Question: at which biaxial strain in its plane does the band gap of WTe2 (single layer) reach 1.011 eV, within 0.020 eV? Answered by calculations with WC in ABINIT 10.8.3. Structures: relaxed with PBEsol before these calculations. Restriction: the setting is limited to 0, +1, +2 and +3 %.

Starting at +3 %: 0.910 eV. The starting setting was at one end of the range, and it fell short. Hence only settings on the opposite side are left, and +1 % is tried next, giving 1.111 eV.

Estimate (straight line, last two runs): +2.0 %. Available setting closest to it: +2 %, with 1.005 eV. That meets the target of 1.011 eV within the tolerance, so no further run is needed.